At which pressure does the lattice parameter a of H2C9S2N2Cl2 (P-1) reach 5.97 Å, within 0.01 Å? We answer this with a series of PET-MAD-S 1.6+D3(BJ) calculations in UPET. Because the runs could be performed only at 0, 0.5, 1, 1.5 and 2 GPa, the search for the wanted value is restricted to these settings.

A first calculation at 0 GPa gives 6.10 Å. The value so far was too high. Because pressure usually shortens the lattice parameters, the next run used 0.5 GPa, which gave 6.02 Å.

Drawing a straight line through the last two results places the target near 0.81 GPa. The run at 1 GPa, the nearest possible setting, gives 5.97 Å. That is close enough to the target of 5.97 Å, and the search is complete after three runs.